The aim here is to find the share of N replaced by C that gives ScN (rock salt) a longitudinal speed of sound of 8.80 km/s within 0.07 km/s. All calculations were done with r2SCAN+D3(BJ) in the unnamed code. Only 0, 25, 50 and 75 % can be used as settings.

The first run, at 50 %, gives 9.28 km/s. This is above the target, and a single run does not show which way to go, so I made a second run at 0 %. It gives 10.17 km/s. A straight line through the last two runs reaches the target at about 77 %. The nearest available setting is 75 %, which gives 8.80 km/s. That is close enough to the target of 8.80 km/s, and no further runs were needed.